Here the task is to find the biaxial strain in the (001) plane that brings the density of CoNi2RuSi8 (P2/m) to 5.165 g/cm³, with a tolerance of 0.010 g/cm³. The runs are done with PBE in VASP. My calculations are limited to the following settings: -4.5, -3, -1.5 and 0 %.

The first run, at 0 %, gives 5.083 g/cm³. Since the value is too low and stretching a crystal usually lowers its density, I shift to -1.5 %. The result there is 5.165 g/cm³. That meets the target 5.165 g/cm³ within the tolerance, and I stop.